### Finding the pressure that gives HfO2 (P4_2/nmc) a target minimum optical phonon frequency

Which pressure brings the minimum optical phonon frequency of HfO2 (P4_2/nmc) to 87 cm⁻¹, give or take 1 cm⁻¹? The answer comes from PET-OMAD-S calculations in UPET. Results are available for 0, 2.5, 5 and 7.5 GPa, and nowhere in between.

First, at 5 GPa: 108 cm⁻¹.

At this point the value is too high. To find out which way to go, a run at 2.5 GPa is added, and it gives 104 cm⁻¹.

Since the direction was right but the step too small, 0 GPa comes next, with 87 cm⁻¹.

This is within the tolerance, so the search ends here.